The candidates are 12 crystals that contain selenium. The goal is a band gap of 1.144 eV, within 0.070 eV. Each candidate is calculated separately with PBE+D3(BJ) in GPAW. The calculations start from structures that had already been relaxed with PBEsol. The mean atomic mass of every candidate is already known and is listed below.

| candidate | structure | mean atomic mass (u) |
|---|---|---|
| Zn3CdHg2Se6 | Cm | 98.6 |
| ZnCdTeSe | P3m1 | 96.1 |
| AlGaAg2Se2S2 | C2 | 66.8 |
| Mg6Cd2Se3S5 | P3m1 | 48.0 |
| MgSe | wurtzite | 51.6 |
| CdCu2SnSe4 | I-42m | 84.3 |
| Ga2In2SeS3 | Pm | 68.0 |
| Cd2SeS | R3m | 84.0 |
| CdAg2SnSe4 | I-42m | 95.3 |
| GaAgTeSe | P3m1 | 96.0 |
| AgSe | C2/c | 93.4 |
| Mg4Te2SeS | Pmm2 | 57.9 |

The choice of candidates is guided by earlier results for crystals that contain selenium. In these, the band gap is mostly smaller when the mean atomic mass is higher. The search begins with Cd2SeS, which gives a band gap of 0.760 eV. This result is too low. The next candidate therefore has a lower mean atomic mass. It is Ga2In2SeS3, with a mean atomic mass of 68.0 u. Its result is 1.149 eV. This is the crystal the search was looking for. It was found after two runs.